We want the strain along [001] under uniaxial stress that brings the minimum direct gap of SiGe3O8 (C2/m) to 3.33 eV, allowing 0.01 eV either way. Calculations with LAK in VASP 6.6.1 settle this. Calculations are only available at the following settings: -1, 0, +1 and +2 %.

Our first run is at -1 % and gives 3.42 eV. A first run at the outermost setting gave a value that was too high. The only way to go from there is toward the other end, so we tried 0 % next and got 3.38 eV. A linear estimate based on the last two runs gives about +1.2 %. The closest available choice is +1 %, which yields 3.35 eV. A straight line through the last two runs reaches the target at about +1.7 %. The nearest available setting is +2 %, which gives 3.33 eV. That falls within the tolerance, which finishes the search after four runs.